# Finding a crystal with a given electron affinity among sheets that contain gallium

Which of 12 sheets that contain gallium has an electron affinity of 3.79 eV, within 0.04 eV? The electron affinity is calculated for one candidate at a time with LDA in CP2K. The band gap of every candidate is known from earlier calculations and listed below.

\begin{tabular}{lrr}
\hline
candidate & form & band gap (eV) \\
\hline
Al2GaSe2S & single layer & 2.106 \\
GaIn5Te6 & single layer & 1.615 \\
Ga3As2N & single layer & 0.188 \\
GaS & 2 layers & 1.938 \\
Ga3P2N & single layer & 1.148 \\
GaSBr & single layer & 1.348 \\
Ga3Se2S & single layer & 2.202 \\
GaP & single layer & 1.350 \\
Ga3SeS2 & single layer & 2.167 \\
AlGa2Se2S & single layer & 2.210 \\
Ga3Te2Se & 2 layers & 1.260 \\
GaBiTe2Se & single layer & 0.624 \\
\hline
\end{tabular}

The choice follows a trend from earlier results for sheets that contain gallium: where the band gap is larger, the electron affinity is mostly smaller.

The first calculation, for Ga3P2N, gives an electron affinity of 3.93 eV.

To bring the value down, the next choice has a larger band gap: GaSBr, with 1.348 eV, giving 5.13 eV.

GaSBr goes against the rule of thumb, since its result lies further from the target. The band gap alone does not decide the outcome. To bring the value down, the next choice has a larger band gap: AlGa2Se2S, with 2.210 eV, giving 3.79 eV.

The result meets the target, so this crystal ends the search.